The aim was to identify the biaxial strain in the (100) plane at which HfWO5 (C2) has a density of 8.610 g/cm³, within 0.020 g/cm³. To this end, r2SCAN calculations were carried out with VASP 6.6.1. Runs can be performed only at the settings 0, +1.2, +2.4 and +3.6 %, and no intermediate values are accessible.

A value of 8.451 g/cm³ resulted from the initial run at +1.2 %. The value obtained so far was too low. Since stretching a crystal usually lowers its density, the search moved to 0 %, which gave 8.608 g/cm³. The deviation from the target of 8.610 g/cm³ is smaller than the tolerance, and the search was stopped at this point.